Selection of a crystal with a required density from crystals that contain scandium

The question addressed here is which of 11 crystals that contain scandium reaches a density of 5.470 g/cm³, with a tolerance of 0.080 g/cm³. It is answered by calculating the density with SevenNet-0+D3(BJ) in SevenNet, candidate by candidate. The table below gives the known mean atomic mass for every candidate.

| candidate | mean atomic mass (u) |
|---|---|
| Sc2ZrPbO6 (P4/mmm) | 48 |
| ScGaO3 (C2/m) | 33 |
| ScGa2Cu3O6 (C2/m) | 39 |
| Mg2ScNbO6 (P4/mmm) | 28 |
| ScIn3O6 (R3) | 49 |
| Sc2CdO4 (spinel) | 38 |
| Sc4Zr3O12 (R-3) | 34 |
| Sc4Ti3O12 (R-3) | 27 |
| ScIn2Cu3O6 (C2/m) | 47 |
| ScInCu2O4 (C2/m) | 44 |
| ScAl2Cu3O6 (C2/m) | 32 |

The search is guided by earlier results for crystals that contain scandium: in these, a higher mean atomic mass is mostly accompanied by a higher density. ScAl2Cu3O6 is taken as the starting candidate, and its density is found to be 4.943 g/cm³. With the value too low, Sc2CdO4 is chosen next for its higher mean atomic mass of 38 u. The calculation returns 4.806 g/cm³. Contrary to expectation, Sc2CdO4 gives a value further from the target. The mean atomic mass is evidently not the only factor, and the search proceeds. With the value too low, ScInCu2O4 is chosen next for its higher mean atomic mass of 44 u. The calculation returns 5.454 g/cm³. The result is within the tolerance, and the search ends with this crystal.